### Search over pressure for a target band gap of Mg4CBr4 (I4/mmm)

For Mg4CBr4 (I4/mmm), the pressure is sought at which the band gap equals 1.071 eV to within 0.010 eV. The runs were made in FLEUR MaX-R8.1 with PBEsol. The crystal structures had been relaxed with r2SCAN before these calculations were made. Only the settings 0, 1.5, 3 and 6 GPa are available for the runs.

A first run was made at 0 GPa, giving 0.903 eV.

The first run was made at an end of the available range, and the value obtained was too low. Only settings on one side therefore remain, and 1.5 GPa is used next. A value of 0.986 eV is obtained.

According to a straight line through the last two points, the target lies at about 3.0 GPa. A run at the nearest setting, 3 GPa, yielded 1.064 eV.

The value is accepted, since it falls within the tolerance of the target. The search ends after three runs.